The aim is a shear modulus of 69 GPa (within 6 GPa) among 11 crystals that contain niobium. PET-OMat-S calculations in UPET treat one candidate at a time. The table below lists the volume per atom of each candidate, known from earlier calculations.

```
candidate   structure  volume per atom (Å³)
NbVBi2O8        I-4m2                  15.5
Ti4NbCrN6       P-3m1                   9.7
Ta2Nb           P-3m1                  18.3
Zr2NbCN2         Immm                  12.0
NbVC2             P-6                  11.1
HfNbCo4Si4       Cmmm                  13.1
Ta2Nb3V2C7        R3m                  10.7
ZrHfNb4         F-43m                  20.2
NbV3Si4          Pmmm                  13.8
TaNbP2           Fmm2                  16.1
TaNbN2             Pm                  11.7
```

For crystals that contain niobium, earlier results show that a larger volume per atom mostly goes with a lower shear modulus. This trend guides the choice of the next candidate.

Starting with ZrHfNb4 yields 20 GPa.

A smaller volume per atom is needed, and Ta2Nb (18.3 Å³) is calculated next, returning 30 GPa.

Next comes NbVC2, whose volume per atom of 11.1 Å³ is closest to the linear estimate of 10.9 Å³. Its result is 95 GPa.

Following a straight line through the last two results points to a volume per atom of roughly 14.0 Å³. The nearest candidate, NbV3Si4 with 13.8 Å³, gives 66 GPa.

Since this agrees with the target of 69 GPa, the search ends with this crystal.